Finding the strain along [0001] under uniaxial stress that sets the band gap of Ga3InSe3S (P3m1)

Which strain along [0001] under uniaxial stress brings the band gap of Ga3InSe3S (P3m1) to 0.87 eV within 0.01 eV? Runs with LDA in VASP 6.6.1 answer this. Calculations exist for 0, +0.5, +1 and +1.5 % and for no other settings.

A first calculation at 0 % returns 0.77 eV.

The first run used an end setting and gave a value that was too low. Only settings on one side remain. The next is +1 %, which gives 0.84 eV.

A straight line through the last two runs reaches the target near +1.43 %. The closest available setting is +1.5 %, which gives 0.88 eV.

That matches 0.87 eV within the tolerance, and the search is done.